Here we search 13 crystals that contain selenium for one with a minimum direct gap of 0.44 eV, accepting a deviation of 0.06 eV. The calculations, made one candidate at a time, use PBE in GPAW 26.7.0. It should be mentioned that the crystal structures were taken from an earlier relaxation with PBEsol. The table below gives the mean atomic mass of each candidate, which is known in advance.

```
candidate            mean atomic mass (u)
CuAsSe2 (I-42d)                      74.1
CdGePbSe4 (I-4)                     101.2
BeSe (wurtzite)                      44.0
Zn3Pb3SeS5 (P3m1)                    88.1
Zn2HgTe2Se (Imm2)                   110.9
Zr3TiSe8 (I-42m)                     79.4
Cd2TeSe (P-4m2)                     107.8
Mg3Te2Se (P3m1)                      67.8
Pb6SeS5 (C2/m)                      123.5
YAgSeO (R3m)                         72.9
Ag2SeBr6 (Fm-3m)                     86.0
Al2Ga2Bi2Se9 (Pbam)                  88.1
Pb4TeSe2S (Cm)                      143.3
```

To choose among the candidates, we can draw on earlier results for crystals that contain selenium. In these, crystals with a higher mean atomic mass mostly have a smaller minimum direct gap.

To begin with, we calculate Pb6SeS5 and find a minimum direct gap of 0.29 eV. Since the value is too low, the next candidate should have a lower mean atomic mass. We take Zn2HgTe2Se (110.9 u) and find 0.33 eV. From a straight line through the last two results we estimate a mean atomic mass of about 76.3 u. The best match among the remaining crystals is CuAsSe2 (74.1 u), for which we find 0.45 eV. Since the value lies within the tolerance, this is the crystal we set out to find. In total the search required three runs.